For NiCu (P3m1), which pressure brings the volume per atom to 10.478 Å³, within 0.020 Å³? We calculate it with PBEsol, using GPAW. Only 0, 2, 4 and 8 GPa are possible settings for a run here.

The first run, at 0 GPa, gives 10.886 Å³. The current value is too high, and pressure lowers the volume per atom. So the next run uses 4 GPa. The result is 10.676 Å³. A straight line through the last two runs reaches the target at about 7.8 GPa. The nearest available setting is 8 GPa, and it gives 10.487 Å³. The result matches 10.478 Å³ within the tolerance, which ends the search after three runs.